For GaB3Sb2As2 (P3m1) we are looking for the strain along [0001] under uniaxial stress that gives a transverse strain of 0.342 %, with a tolerance of 0.030 %. The calculations use SevenNet-l3i5 in SevenNet. The settings we can run are -1.6, -0.8, +0.8 and +1.6 %, and those are the only ones available to us.

The first run is at +0.8 %, and it gives −0.159 %. The value so far is too low. We know that a crystal that is stretched in one direction usually shrinks across it, so the next setting should be on the side this points to. That is −1.6 %, and it gives 0.333 %. This result is close enough to the target of 0.342 %, which ends the search.